To find the crystal among 12 crystals that contain molybdenum whose density is 4.85 g/cm³, within 0.20 g/cm³, the candidates were calculated one by one with VASP 6.6.1 at the PBEsol level. Since the mean atomic mass is already available for every candidate, it is given in the following table.

| candidate | structure | mean atomic mass (u) |
|---|---|---|
| Mn2MoSi | Heusler | 58.48 |
| RuMo3 | P2_1/m | 97.23 |
| BaSrMo2O6 | P4/mmm | 51.28 |
| Hf2WMoO10 | Pm | 56.91 |
| Co8NiMo | P3m1 | 62.61 |
| TiNbMo2 | Cmmm | 83.17 |
| CrMo2SiN4 | P-6m2 | 41.00 |
| MoGeO5 | Pmn2_1 | 35.51 |
| Ni3Ag3Mo2 | Pm | 86.45 |
| TaWMo4 | Cmmm | 124.77 |
| HfMo5N6 | P-6m2 | 61.86 |
| TaMoC2 | P-6m2 | 75.23 |

Earlier results for crystals that contain molybdenum show that those with a higher mean atomic mass mostly also have a higher density, and this trend was used to guide the choice of candidates.

Starting with TiNbMo2, the density comes out as 8.72 g/cm³. Because the last result is too high, CrMo2SiN4 was taken next, as its mean atomic mass of 41.00 u is lower, and the calculation gives 7.67 g/cm³. Since the result is too high, I chose a crystal with a lower mean atomic mass next, namely MoGeO5 (35.51 u), and it gives 4.82 g/cm³. Since this result lies within the tolerance, this crystal is the one being looked for, and the search was complete after three runs.